# Which of the crystals that contain oxygen has the wanted volume per atom

The question is which of 10 crystals that contain oxygen has a volume per atom of 7.9 Å³, within 0.6 Å³. I calculate the volume per atom with PBEsol+U in VASP 6.6.1, one candidate at a time.

Here is the known mean atomic mass of every candidate.

| candidate | structure | mean atomic mass (u) |
|---|---|---|
| Cu2GeO4 | I-42m | 38 |
| TiO2 | Fd-3m | 27 |
| Ba3CdP2O | P4/mmm | 86 |
| AlCuO2 | P6_3/mmc | 31 |
| MnPbO3 | P6_3/mmc | 62 |
| NaTi2BiO6 | R3 | 42 |
| Cu2SnO4 | I-42m | 44 |
| Sr2ZrTiO6 | P4/mmm | 41 |
| Cu2SiO4 | I-42m | 31 |
| Be3CoO4 | I-42m | 19 |

Earlier results for crystals that contain oxygen show that those with a higher mean atomic mass mostly have a larger volume per atom, and I use that to guide the choice.

My first calculation is for MnPbO3 and gives 12.5 Å³. The value is too high. Next is Cu2SnO4, with a lower mean atomic mass of 44 u, and it gives 12.0 Å³. That is too high, so I take a crystal with a lower mean atomic mass next: AlCuO2, whose mean atomic mass is 31 u. It gives 9.9 Å³. A linear estimate places the target at a mean atomic mass near 19 u. Among the remaining crystals, Be3CoO4 with 19 u is closest. It gives 8.0 Å³. That is within the tolerance, so this is the crystal the search was for.